Here the task was to find, among 13 crystals of three elements, a crystal with an elastic constant C11 of 50 GPa (tolerance 10 GPa). We worked through them one by one with PET-OMat-S+D3(BJ) calculations in UPET 0.3.1. From earlier calculations we already had the mean nearest-neighbour distance of each candidate, listed below.

| candidate | structure | mean nearest-neighbour distance (Å) |
|---|---|---|
| Zr3Si3N8 | R-3m | 1.98 |
| Y2MgS4 | spinel | 2.54 |
| GaInS2 | P-3m1 | 2.45 |
| GeSeS | P6_3mc | 2.48 |
| MgPbP2 | I-42d | 2.55 |
| WMoO4 | P-6m2 | 2.06 |
| Mg2SeS | P-4m2 | 2.48 |
| GaIn2N3 | I-4m2 | 2.07 |
| InAlN2 | P3m1 | 1.95 |
| ZrPCl | P3m1 | 2.57 |
| Hg4Te3Se | P3m1 | 2.78 |
| Zn2TeSe | I-42d | 2.51 |
| Hf3Si3N8 | R-3m | 1.97 |

Earlier results for crystals of three elements showed that those with a larger mean nearest-neighbour distance mostly had a lower elastic constant C11. We used that to guide the choice.

First up was WMoO4. Its elastic constant C11 was 544 GPa. With the result above the target, we chose Hg4Te3Se, which had a larger mean nearest-neighbour distance at 2.78 Å, and got 56 GPa. That result met the target, and we were done after two runs.